Runs with PBEsol in the unnamed plane-wave code are used to find the pressure at which the electron mean free path at 300 K of V2AlC (P6_3/mmc) equals 8.35 nm within 0.05 nm. Calculations are available only at the following settings: 0, 3, 6, 9 and 12 GPa.

The search begins at 0 GPa, with a result of 7.95 nm. Starting at an extreme setting gave a value below the target. The remaining candidates therefore all lie on one side, and 6 GPa is tried next. The result is 8.46 nm. The results at 0 GPa and 6 GPa enclose the target. A run at 3 GPa gives 8.20 nm. No setting meets the tolerance. The target of 8.35 nm lies between the results for the neighbouring settings 3 GPa and 6 GPa, but neither is close enough. The nearer one is 6 GPa, with 8.46 nm. A straight line between the two results reaches the target at about 4.7 GPa.